Which of the crystals of the Cu3Au type has the wanted elastic constant C44

Which crystal, of 12 crystals of the Cu3Au type, reaches an elastic constant C44 of 35 GPa, within 5 GPa? Candidates are calculated singly with MACE-MPA-0 in MACE 0.3.16.

Below is the mean nearest-neighbour distance for each candidate, as found in earlier calculations.

| candidate | mean nearest-neighbour distance (Å) |
|---|---|
| Ru3W | 2.74 |
| VAg3 | 2.92 |
| Cu3Pd | 2.63 |
| LiPt3 | 2.73 |
| YPb3 | 3.45 |
| Ir3Si | 2.71 |
| PtMo3 | 2.81 |
| Al3Ag | 2.87 |
| NbFe3 | 2.61 |
| TiAl3 | 2.80 |
| TiPd3 | 2.78 |
| SrSn3 | 3.45 |

The choice is guided by earlier results for crystals of the Cu3Au type: where the mean nearest-neighbour distance is larger, the elastic constant C44 is mostly lower. For Ru3W, the first candidate, the elastic constant C44 comes out as 213 GPa. Since the value is too high, YPb3 is tried next for its larger mean nearest-neighbour distance of 3.45 Å. It gives 18 GPa. The last result is too low. A smaller mean nearest-neighbour distance points to VAg3 (2.92 Å), which gives 38 GPa. This crystal meets the target of 35 GPa, and the search ends after three runs.